Finding the biaxial strain in the (010) plane that gives InS (C2/m) a chosen minimum direct gap

The biaxial strain in the (010) plane is adjusted until the minimum direct gap of InS (C2/m) lies within 0.020 eV of 1.225 eV. Each run uses LDA as implemented in GPAW. The crystal structures had been relaxed with PBE+D3(BJ) before these calculations. Only the settings 0, +1, +2 and +3 % are accessible in the calculations.

The first run, at 0 %, gives 1.312 eV. The first run was made at an extreme setting. Its result was too high. This left only the settings on one side as candidates. The next choice was +2 %, which gave 1.081 eV.

Following a straight line through the two latest results, the target should lie near +0.8 %. The run is made at +1 % and yields 1.221 eV. This result lies within the tolerance, so the search ends here.

The table that follows records each run in the sequence in which it was performed.

```
strain (%)  minimum direct gap (eV)
0                             1.312
2                             1.081
1                             1.221
```